In this exercise, we look for the biaxial strain in the (001) plane at which BP (zinc blende) has a volume per atom of 11.767 Å³, to within 0.040 Å³. The calculations use GFN1-xTB in tblite 0.8.0. You can only run the calculation at the following settings: -2.4, -1.2, 0, +1.2 and +2.4 %.

We start at +2.4 % and get 12.369 Å³. The current value is too high. We know that stretching a crystal usually gives it more volume. That points to +1.2 % as the next setting, and it gives 12.169 Å³.

Drawing a straight line through the last two results, we expect the target at about −1.2 %. We run at the closest available setting, −1.2 %, and get 11.769 Å³. This lies within the tolerance of the target, so no further runs are needed.